The biaxial strain in the (0001) plane is to be found at which WMo3SeS7 (P3m1) has a minimum direct gap of 1.18 eV, within 0.02 eV. Calculations are done with vdW-DF-C09 in SIESTA. The crystal structures had been relaxed with a different method, PBE+D3(BJ), before these calculations. No settings other than -1, 0, +1 and +2 % are available for runs.

First, 0 % is tried, giving 1.28 eV.
This lies above the target. For a second point, the run at +2 % gives 1.06 eV.
The last two runs, joined by a straight line, point to about +0.9 %. At +1 %, the nearest available, 1.17 eV is obtained.
The target of 1.18 eV is met within the tolerance. The search is complete after three runs.